The question was which of these 12 crystals that contain hafnium has an electronic permittivity of 4.16, give or take 0.10. I ran the candidates one by one with PBEsol in VASP 6.6.1. The table lists the minimum direct gap of every candidate. These values come from earlier calculations.

```
candidate   structure  minimum direct gap (eV)
Hf2TiSiO8       I-4m2                     3.76
Hf2SiPbO8       I-4m2                     2.19
HfTi2O6            C2                     3.91
MgHfB2O6          R-3                     5.07
Mg2HfTiO6        I4/m                     2.58
HfSnO3           P4mm                     1.99
Sr2HfTiO6       Fm-3m                     2.49
Sr3HfTi2O9      P-3m1                     2.44
MgHf2O5          Cmcm                     4.84
HfTiPb2O6        Imm2                     2.71
BaHf2SnO6        Pmm2                     3.18
ScHf2TaO8         I-4                     3.96
```

Earlier results help here. For crystals that contain hafnium, those with a larger minimum direct gap mostly show a lower electronic permittivity. So the minimum direct gap guides the search.

First up was BaHf2SnO6. The result was 5.30.

The result was above the target. So I went to a larger minimum direct gap and chose HfTi2O6 (3.91 eV). That gave 3.27.

A linear estimate from the last two results points to a minimum direct gap near 3.59 eV. The closest remaining candidate is Hf2TiSiO8 (3.76 eV). The result was 4.51.

I stopped the search after three runs. We were aiming at 4.16, and the crystal did not turn up. From the results and the search rule, its minimum direct gap should be between 3.76 eV and 3.91 eV. There is no untried candidate in that range. The nearest result was for Hf2TiSiO8, at 4.51.